The task is to find the biaxial strain in its plane at which NbSe2 (single layer) has a film height of 3.33 Å, to within 0.01 Å. The calculations use PBE in GPAW 26.7.0. Only the settings 0, +1.2, +2.4 and +3.6 % are available for runs.

A first run at 0 % returns 3.36 Å. The first result, taken at an end of the range, was too high. This leaves only one direction open. Running with +1.2 % gives 3.33 Å. This meets the target of 3.33 Å within the tolerance, and the search stops.